This entry searches 8 crystals that contain boron for an elastic constant C33 of 433 GPa. A deviation of 9 GPa is accepted. Each candidate is calculated in turn with PET-OMat-S in UPET 0.3.1. The following table shows the formation energy for each candidate. The values come from earlier calculations.

| candidate | structure | formation energy (eV/atom) |
|---|---|---|
| Fe5GeB2 | I4/mcm | -0.24 |
| CoPdB2 | I-4m2 | -0.12 |
| Al3GaB2N6 | P31m | -1.03 |
| Ti12Si4BC | P-62m | -0.63 |
| Al2In3BN6 | P31m | -0.35 |
| Ta2NbB2 | P4/mbm | -0.65 |
| InAg2BSe4 | I-4 | -0.24 |
| GaIn2B2P5 | R3m | 0.04 |

This search draws on earlier results for crystals that contain boron. In those, the elastic constant C33 was mostly lower when the formation energy was higher. The next candidate is chosen accordingly.

For CoPdB2, the first candidate, the elastic constant C33 is 257 GPa. The value is too low. The search moves to a lower formation energy. For Ti12Si4BC, with -0.63 eV/atom, the result is 222 GPa. The result for Ti12Si4BC moved away from the target. This runs against the rule of thumb. So the formation energy is not all that counts. The search goes on. A result that is too low calls for a lower formation energy. The candidate Al3GaB2N6 has -1.03 eV/atom. It yields 499 GPa. This is above the target. The next candidate should have a higher formation energy. The choice is Ta2NbB2 (-0.65 eV/atom), which gives 430 GPa. This crystal is the one that was looked for.